Pressure as a control on the volume per atom of AlFeBi2O6 (P4/mmm)

Using SevenNet-l3i5 in SevenNet 0.13.0, we look for the pressure that brings the volume per atom of AlFeBi2O6 (P4/mmm) to 11.28 Å³, within 0.02 Å³. We treat the settings as a discrete list: 0, 1.5, 3, 4.5 and 6 GPa. A run at any value outside this list is not possible.

The first run, at 0 GPa, gives 11.39 Å³. The last value is too high, and pressure lowers the volume per atom. So we step to 3 GPa, where the calculation returns 11.18 Å³. The last two runs, joined by a straight line, put the target at about 1.6 GPa. We take 1.5 GPa as the nearest setting and find 11.28 Å³. This result meets the target within the tolerance, and the search ends.